Selection among crystals that contain selenium of a crystal with a prescribed minimum direct gap

It is asked which of 12 crystals that contain selenium has a minimum direct gap of 0.97 eV, within 0.04 eV. The minimum direct gap is calculated with PBE+D3(BJ) in GPAW 26.7.0 for one candidate at a time.

For each candidate, the volume per atom has already been calculated. The values are given below.

| candidate | structure | volume per atom (Å³) |
|---|---|---|
| Mo2TeSeS2 | Cm | 19.2 |
| PtSn2SeS5 | P3m1 | 21.2 |
| WMo3Se2S6 | Pm | 17.9 |
| Hg2PbSeS2 | I-4m2 | 30.2 |
| HfSn2Se2S4 | Cm | 23.5 |
| SiSnSe3S | P3m1 | 22.4 |
| ZrHfSeS3 | Cm | 22.4 |
| WMoSe4 | Pm | 20.2 |
| GaInSe3 | R3m | 25.4 |
| ZnSe | P4/nmm | 21.5 |
| Sn2SeS3 | P2_1/m | 23.2 |
| WSe2 | P6_3/mmc | 19.8 |

For crystals that contain selenium, a larger volume per atom has mostly been found to go with a smaller minimum direct gap in earlier results, and the choice of the next candidate is guided accordingly.

A value of 1.30 eV results for WMo3Se2S6, the first candidate. The value is too high. The next candidate is therefore PtSn2SeS5, whose volume per atom is larger, at 21.2 Å³, and for which 1.29 eV is obtained. A crystal with a larger volume per atom is needed because the last value is too high. The choice falls on HfSn2Se2S4 (volume per atom 23.5 Å³), which gives 0.92 eV. A straight line through the last two points meets the target at a volume per atom of about 23.2 Å³. The candidate nearest to this among those left is Sn2SeS3 (23.2 Å³), which gives 0.97 eV. With this, the crystal that was sought has been found.